This search targets a band gap of 0.532 eV (within 0.060 eV) among 13 crystals that contain zinc. I calculate candidates one by one with PBE in ABINIT 10.8.3. Before these calculations, I relaxed the crystal structures with a different method, r2SCAN.

The mean atomic mass is already known for every candidate and is listed below.

```
candidate     structure  mean atomic mass (u)
ZnInSiN3             Cc                 41.72
ZnGaIn3CdO8         R3m                 51.43
MgZn3O4             R3m                 35.56
ZnAl              Fd-3m                 46.18
K4ZnSb2          C222_1                 66.47
Zn6P3I2Br          P31m                 68.24
Zn2TeSe             R3m                 84.33
K4ZnBi2          C222_1                 91.39
CdZnS2              R3m                 60.48
MgZnIn2Si2N6         P1                 38.29
ZnAl3GaCdO8         R3m                 32.60
K4ZnAsP             R3m                 46.81
Mg2Zn2Te3Se        Fmm2                 80.14
```

Earlier results for crystals that contain zinc show that those with a higher mean atomic mass mostly have a smaller band gap. I use this trend to guide the choice of the next candidate. For the first candidate, K4ZnSb2, the calculation gives 0.990 eV. The value lies above the target, so I select Mg2Zn2Te3Se, with a higher mean atomic mass of 80.14 u. I find 1.513 eV. The value for Mg2Zn2Te3Se runs against the expected trend, so I cannot rely on the mean atomic mass alone. With the result above the target, I move to K4ZnBi2, whose mean atomic mass of 91.39 u is higher. The calculation gives 0.452 eV. From a linear estimate based on the last two results, I expect the target near a mean atomic mass of 90.54 u. The nearest remaining candidate is Zn2TeSe, at 84.33 u, which yields 0.568 eV. I therefore take this crystal as the one I was looking for, since its result meets the target within the tolerance. In total I made four runs.